Finding the strain along [11-20] under uniaxial stress that gives LuAl7Au3 (R-3c) a target uniaxial stress

The aim of this search is to find the strain along [11-20] under uniaxial stress at which the uniaxial stress of LuAl7Au3 (R-3c) reaches −0.95 GPa, within 0.10 GPa. Each run is a PET-OMat-S calculation in UPET 0.3.1. No run can be made at settings other than -1, -0.5, +0.5 and +1 %.

The search starts at +0.5 %, where the result is 0.67 GPa. The next setting follows from the fact that more stretching needs more tensile stress. Since the value so far is too high, the run is made at −1 %, and the result is −1.39 GPa.

The last two results define a straight line that reaches the target at about −0.68 %. Since the closest setting available is −0.5 %, the next run uses it and gives −0.70 GPa. The search ends without a setting inside the tolerance. Between −1 % and −0.5 %, two adjacent settings, the result passes through −0.95 GPa, yet neither run is close enough. The nearer one is −0.5 %, giving −0.70 GPa, and a linear estimate puts the target at roughly −0.68 %.